### Screening crystals of three elements for a target minimum direct gap

This memo covers a search through 13 crystals of three elements for a minimum direct gap of 0.9 eV, with a tolerance of 0.1 eV. I run GLLB-SC calculations in GPAW on one candidate at a time. All structures used here had already been relaxed with r2SCAN.

The table below gives the known mean atomic mass of each candidate.

```
candidate	mean atomic mass (u)
InTlSe2 (I4/mcm)	119.29
CsPbI3 (cubic perovskite)	144.16
Al3GaSb4 (P-43m)	79.71
KInS2 (R-3m)	54.51
Na2PdC2 (P-3m1)	35.28
BaTiO3 (I4/m)	46.64
PbTiO3 (P4mm)	60.61
HfSnO4 (P2/c)	60.20
NaTaN2 (R-3m)	57.99
ZnCd5S6 (P3m1)	68.32
Pb3TeSe2 (Immm)	151.19
Cd5SeS4 (Cm)	76.93
Ga2InP3 (P3m1)	57.86
```

Earlier results for crystals of three elements show that those with a higher mean atomic mass mostly have a smaller minimum direct gap. This relation guides the choice among the candidates. First run: Na2PdC2, giving 2.5 eV. Above the target, so next comes Cd5SeS4, whose mean atomic mass is higher at 76.93 u. It gives 2.0 eV. The value lies above the target, which points to a higher mean atomic mass. The next candidate is InTlSe2, with 119.29 u, and it yields 1.7 eV. That is too high, so the next candidate should have a higher mean atomic mass. I chose CsPbI3, whose mean atomic mass is 144.16 u. It gives 2.4 eV. Contrary to the rule, CsPbI3 ends up further from the target. Mean atomic mass does not decide everything, and the search goes on. Since the result is above the target, I picked a crystal with a higher mean atomic mass: Pb3TeSe2, at 151.19 u. It gives 1.0 eV. That is within tolerance of the target, so this is the crystal the search was for.